The target is a density of 6.3 g/cm³, within 0.4 g/cm³, among 12 crystals of the CsCl type. The density is obtained for one candidate at a time from r2SCAN calculations in VASP 6.6.1. The mean atomic mass of each candidate is already known and is listed below.

\begin{tabular}{lr}
\hline
candidate & mean atomic mass (u) \\
\hline
CsI & 129.9 \\
NiGe & 65.7 \\
HfPt & 186.8 \\
TiCo & 53.4 \\
InSb & 118.3 \\
NaF & 21.0 \\
BBi & 109.9 \\
CsBr & 106.4 \\
CO & 14.0 \\
InP & 72.9 \\
InAs & 94.9 \\
PtGe & 133.9 \\
\hline
\end{tabular}

For crystals of the CsCl type, earlier results indicate that the density is mostly higher where the mean atomic mass is higher. The choice of the next candidate follows this.

A first calculation for HfPt yields 17.1 g/cm³.

Since the value is too high, a candidate with a lower mean atomic mass follows, namely NiGe with 65.7 u. The calculation gives 8.6 g/cm³.

A straight line through the last two results puts the target at a mean atomic mass of about 32.9 u. Of those left, NaF comes nearest (21.0 u), and it gives 3.2 g/cm³.

A straight line through the last two results puts the target at a mean atomic mass of about 46.7 u. Of the remaining candidates, TiCo comes nearest (53.4 u), and it gives 6.6 g/cm³.

This crystal is the one looked for, and no further candidates need to be examined.